A worked example: biaxial strain in the (110) plane and the strain normal to the plane of KNaTa2O6 (P4/mmm)

For KNaTa2O6 (P4/mmm), we look for the biaxial strain in the (110) plane that gives a strain normal to the plane of 0.899 % (within 0.200 %). Calculations with PBE in VASP will tell us. Runs are possible at -2.4, -1.2, +1.2 and +2.4 %, and at no other setting.

Run one, at +2.4 %, gives -1.611 %.

We are too low at the moment. Recall that a crystal that is stretched in a plane usually gets thinner across it. This points us to +1.2 %, which gives -0.817 %.

Draw a straight line through the last two runs. It reaches the target at about -1.4 %. The nearest available setting is -1.2 %. It gives 0.834 %.

That meets the tolerance. No further runs are needed.